The goal is the share of Te replaced by Se that brings the formation energy of Bi5SbTe9 (single layer) to −0.2308 eV/atom, with a tolerance of 0.0050 eV/atom. The runs use r2SCAN in the unnamed plane-wave code. For this question, the workflow performs runs at 0, 11.1, 66.7, 77.8 and 100 % and at no intermediate setting.

We start at 11.1 % and obtain −0.2407 eV/atom. The value lies below the target. A single run gives no direction, so we try 77.8 % next and obtain −0.3249 eV/atom. A straight line through the last two runs reaches the target at about 3 %. The nearest available setting is 0 %, which gives −0.2294 eV/atom. The target of −0.2308 eV/atom is met within the tolerance, so no further run is needed.